# Locating a desired band gap among crystals that contain chlorine

The aim was to identify which of 12 crystals that contain chlorine had a band gap of 5.0 eV within 0.2 eV. Candidates were calculated one after the other with SCAN in GPAW 26.7.0. The crystal structures had been relaxed with PBEsol before these calculations. For all candidates, the mean atomic mass was available beforehand and is listed below.

| candidate | structure | mean atomic mass (u) |
|---|---|---|
| Li4ZnCdCl8 | F-43m | 35 |
| Au2ClO3 | R-3m | 80 |
| CuCl | zinc blende | 49 |
| Cs2AgSbCl6 | P4/mmm | 71 |
| PbSbCl | P3m1 | 121 |
| RbKPtCl6 | F-43m | 59 |
| CsCl | rock salt | 84 |
| Li2ZnCl4 | spinel | 32 |
| SnSbCl | P3m1 | 92 |
| K3BaSe2Cl | P4/mmm | 64 |
| Cs2AgSbCl6 | Fm-3m | 71 |
| Rb2PtCl6 | Fm-3m | 64 |

Candidates were chosen according to earlier findings for crystals that contain chlorine, in which a higher mean atomic mass mostly accompanied a smaller band gap.

The search started with RbKPtCl6 and obtained 2.3 eV. To raise the result, we selected Li2ZnCl4, whose mean atomic mass of 32 u was lower, and obtained 5.0 eV. This crystal was therefore identified as the one sought, and the search ended after two runs.